Selection among crystals that contain calcium by volume per atom

The question is which of 11 crystals that contain calcium has a volume per atom of 11.3 Å³, within 0.8 Å³. The volume per atom is calculated for one candidate at a time with r2SCAN in the unnamed code. The following table lists each candidate with its mean atomic mass.

| candidate | structure | mean atomic mass (u) |
|---|---|---|
| Cs2Ca2SbAs | P4mm | 90.44 |
| Ca3MgO4 | P4/mmm | 26.07 |
| CaZn2Sb2 | P-3m1 | 82.87 |
| CaMgGeSe3 | P-6 | 62.32 |
| Ca2ScRuO6 | Fm-3m | 32.22 |
| CaCu2SiSeS3 | Cm | 46.30 |
| SrCaTi2O6 | Pmm2 | 31.94 |
| CaLiGa | P-6m2 | 38.91 |
| CaLa2Se4 | I-42d | 90.54 |
| CaLiMg3B3N6 | R-3m | 16.89 |
| CaLaSn | P6_3/mmc | 99.23 |

Among crystals that contain calcium, a higher mean atomic mass mostly goes with a larger volume per atom. This rule comes from earlier results. It is used to pick the next candidate.

First, Cs2Ca2SbAs is calculated. It gives 40.4 Å³. This is above the target. The next candidate should have a lower mean atomic mass. The choice is CaLiMg3B3N6 (16.89 u), which gives 10.6 Å³. The crystal matches the target within the tolerance. No further candidates are needed.